For Se2C (P4_2/mnm), the aim is a minimum direct gap of 2.14 eV, within 0.03 eV. The question is what pressure gets there, and r2SCAN-L calculations in VASP 6.6.1 answer it. These values rest on structures that had already been relaxed with a different method, HSE06+D3. The search is confined to 0, 0.5, 1 and 1.5 GPa, as these are the only settings at which runs can be made.

Starting at 0 GPa, the calculation gives 2.56 eV. With the first run at a limit of the range and its value too high, the remaining candidates all lie on one side. Trying 1 GPa next gives 2.15 eV. This lands close enough to the target of 2.14 eV, and the search stops there.